### Finding the biaxial strain in the (001) plane that gives Al5Co3 (Pm) a target density of states near the Fermi level

At what biaxial strain in the (001) plane does the density of states near the Fermi level of Al5Co3 (Pm) come to 0.660 states/eV per atom, within 0.005 states/eV per atom? To find out, we ran PBEsol calculations in GPAW 26.7.0 at several settings. The calculations can only be carried out at -2, -1, 0, +1 and +2 %, so the answer has to come from among these settings.

The first run, at 0 %, gives 0.644 states/eV per atom. Since the value is too low and one point alone gives no direction, we try -2 % next, which yields 0.594 states/eV per atom. From a straight line through the previous two points, the target should lie at roughly +0.6 %. Running at the nearest setting, +1 %, gives 0.670 states/eV per atom. The target of 0.660 states/eV per atom lies between the results for 0 % and +1 %, two neighbouring settings, and neither is close enough to count. The search therefore ends with +1 % as the closest setting, at 0.670 states/eV per atom. Linear interpolation between the two results suggests the target would be reached at about +0.6 %.